# Tuning the volume per atom of TiSi (Pnma) by strain along [001] under uniaxial stress

This section determines the strain along [001] under uniaxial stress for which TiSi (Pnma) has a volume per atom of 14.64 Å³, with a tolerance of 0.01 Å³. The calculations were done with VASP at the PBEsol level. Only the settings 0, +0.8, +1.6 and +2.4 % can be run.

A first calculation at 0 % yields 14.50 Å³. Stretching a crystal usually gives it more volume, and the value so far is too low. The next run accordingly uses +1.6 % and yields 14.64 Å³. The result is within the tolerance, so no further runs are needed. Total: two runs.